For 14 crystals that contain titanium, the aim is to find one with a formation energy of -0.6855 eV/atom (tolerance 0.1000 eV/atom). The formation energy was obtained one candidate at a time, using LDA in VASP.

Earlier calculations provide mean nearest-neighbour distance for all candidates, as summarised below.

```
candidate    structure  mean nearest-neighbour distance (Å)
Ti3TaSe8         P-3m1                                2.530
HfTiW2Si4         Pmm2                                2.568
Ba2ZrTiO6         P4mm                                2.158
HfTi2CN2         P-3m1                                2.149
Sr2ZrTiO6         P4mm                                2.084
TiTa2CN2          Amm2                                2.056
HfTiN2           P-6m2                                2.152
BaSrTiSnO6      P4/mmm                                2.129
TiZn3       Cu3Au type                                2.695
Ba2TiTaO6        Fm-3m                                2.161
HfTiTa2Si4        Pmm2                                2.663
MgTiN2            P3m1                                2.002
Ti3Co2Cu        P4/mmm                                2.528
Ba2TiNbS6        P-3m1                                2.602
```

Earlier results for crystals that contain titanium indicate that those with a larger mean nearest-neighbour distance mostly have a higher formation energy, and the choice was guided by this.

A first calculation for Ba2TiNbS6 yields -1.7644 eV/atom. The value is too low. A candidate with a larger mean nearest-neighbour distance, TiZn3 at 2.695 Å, was calculated next and yields -0.2235 eV/atom. A linear estimate from the last two results places the target near a mean nearest-neighbour distance of 2.667 Å. The closest remaining candidate is HfTiTa2Si4, at 2.663 Å, which gives -0.4101 eV/atom. The search is concluded without a match. Based on the results so far and the selection rule used, the sought crystal should have a mean nearest-neighbour distance between 2.602 Å and 2.663 Å, but none of the untried candidates falls in that range. The closest result, -0.4101 eV/atom, was obtained for HfTiTa2Si4.